**Searching among crystals of space group I4_1/amd for a chosen minimum direct gap**

Which of these 8 crystals of space group I4_1/amd has a minimum direct gap of 1.2 eV, within 0.1 eV? To find out, we calculate the minimum direct gap candidate by candidate, with rev-vdW-DF2 in CP2K. The table below summarizes the mean nearest-neighbour distance of each candidate, taken from earlier calculations.

| candidate | mean nearest-neighbour distance (Å) |
|---|---|
| LiScO2 | 2.1085 |
| LiGaO2 | 1.9907 |
| SiO2 | 1.7676 |
| HfO2 | 2.0464 |
| SnO2 | 2.0947 |
| ZrO2 | 2.0768 |
| LiTlO2 | 2.2877 |
| TiO2 | 1.9430 |

In earlier results for crystals of space group I4_1/amd, crystals whose mean nearest-neighbour distance is larger mostly have a minimum direct gap that is smaller. This gives us a reasonable order in which to try the candidates. We start the search with HfO2 and obtain 4.7 eV. That lies above the target, so we look for a larger mean nearest-neighbour distance. The choice is LiTlO2, whose mean nearest-neighbour distance is 2.2877 Å, and the result is 1.1 eV. This is close enough to the target, so we have found the crystal in question.